We want to find the thickness of a film with (110) faces at which GaSb (zinc blende) has an ionisation energy of 4.45 eV, allowing a tolerance of 0.01 eV. The calculations use PW91 in SIESTA. Structural relaxation had been done separately, with PBE, prior to the calculations reported here. The available settings for this search are 6.6, 8.8, 11 and 13.2 Å, so the answer has to be taken from these alone.

The first run, at 6.6 Å, gives 4.51 eV. With the first run at the extreme setting and its value too high, there is no room to move outward. The search proceeds with 11 Å and obtains 4.42 eV. The target lies between the results at 6.6 Å and 11 Å, so the next run is at 8.8 Å, between them. It gives 4.45 eV. This is within the tolerance, and the search ends with three runs in total.

The table below lists all runs described above, in the order in which they were made.

| thickness (Å) | ionisation energy (eV) |
|---|---|
| 6.6 | 4.51 |
| 11 | 4.42 |
| 8.8 | 4.45 |